Setting the density of Pb6Te5O (C2/m) by variation of biaxial strain in the (001) plane

Task: find the biaxial strain in the (001) plane at which Pb6Te5O (C2/m) has a density of 7.60 g/cm³ (tolerance 0.02 g/cm³). Calculations are run with PET-OMat-S in UPET. Calculations can be carried out at -2.4, -1.2, 0, +1.2 and +2.4 % and at no other settings.

At 0 %, 7.80 g/cm³ is obtained. Result so far: too high. It is known that stretching a crystal usually lowers its density. Accordingly, +1.2 % was run next and gave 7.67 g/cm³. A straight line through the last two runs reaches the target at about +1.8 %. The nearest available setting, +2.4 %, gives 7.55 g/cm³. The target of 7.60 g/cm³ is bracketed by the results for +1.2 % and +2.4 %, and these settings are neighbours, but both results are outside the tolerance. The search therefore ends without a setting. The closest result is 7.55 g/cm³, obtained with +2.4 %. A straight line between the two results gives about +1.9 %.

A record of all runs, in chronological order, is given below.

```
strain (%)  density (g/cm³)
0                      7.80
1.2                    7.67
2.4                    7.55
```